**Selection from crystals that contain boron by volume per atom**

Which of 10 crystals that contain boron has a volume per atom of 8.5 Å³, within 0.5 Å³? Candidates are calculated one after another with PBE in VASP 6.6.1.

The mean atomic mass, already known for each candidate, is listed below.

```
candidate         mean atomic mass (u)
B5P (I4mm)                          14
Zr4B (Im-3m)                        75
TbOsB (P6_3/mmc)                   120
RhB4 (Pm-3m)                        29
Zr4B (P-3m1)                        75
AlSi2B4 (I4/mmm)                    18
Li2B2C (I4/mmm)                     10
LiB7 (P-6m2)                        10
NaTiB4 (P6/mmm)                     19
GaB3Sb4 (I-42m)                     74
```

The choice is guided by a trend seen in earlier results for crystals that contain boron: the mean atomic mass and the volume per atom mostly rise together.

The first candidate is NaTiB4, with a volume per atom of 10.0 Å³. This is too high, so a crystal with a lower mean atomic mass is taken next: Li2B2C, with 10 u. It gives 8.2 Å³. The search among the crystals ends here, since this one fulfils the condition.